Among 15 crystals that contain silicon, the one with a density of 5.04 g/cm³, within 0.20 g/cm³, was sought by calculating one candidate after another with r2SCAN in the unnamed plane-wave code. The following table gives the known mean atomic mass of each candidate.

<table>
<tr><th>candidate</th><th>mean atomic mass (u)</th></tr>
<tr><td>TiSiN (I-4m2)</td><td>30.0</td></tr>
<tr><td>Zr2V2SiGe (P4mm)</td><td>64.2</td></tr>
<tr><td>SiGeO4 (F-43m)</td><td>27.5</td></tr>
<tr><td>TiTaSi2 (Pmmm)</td><td>71.2</td></tr>
<tr><td>SiGe4Sn2Pb (Pm)</td><td>95.4</td></tr>
<tr><td>NiIrRu2Si8 (R3m)</td><td>56.5</td></tr>
<tr><td>CaFe2Si4O12 (C2)</td><td>24.0</td></tr>
<tr><td>Co3Ru2Si10 (R-3m)</td><td>44.0</td></tr>
<tr><td>NiPtRu2Si8 (R3m)</td><td>56.7</td></tr>
<tr><td>TiWSi2 (P-6m2)</td><td>72.0</td></tr>
<tr><td>CoNiSi4 (C2/m)</td><td>38.3</td></tr>
<tr><td>Mg2SiGeP4 (I-4)</td><td>34.2</td></tr>
<tr><td>TiIrSi (P-62m)</td><td>89.4</td></tr>
<tr><td>Si3GeSeN4O (P1)</td><td>30.8</td></tr>
<tr><td>SiGe7 (Pmm2)</td><td>67.1</td></tr>
</table>

Among crystals that contain silicon, a higher mean atomic mass has mostly gone along with a higher density in earlier results, which served as a guide in this search. The first candidate is TiTaSi2, whose density comes out as 7.87 g/cm³. To bring the value down, the search moves to a lower mean atomic mass and takes CoNiSi4 (38.3 u), which gives 5.03 g/cm³. After two runs, CoNiSi4 is found to meet the target of 5.04 g/cm³, with 5.03 g/cm³.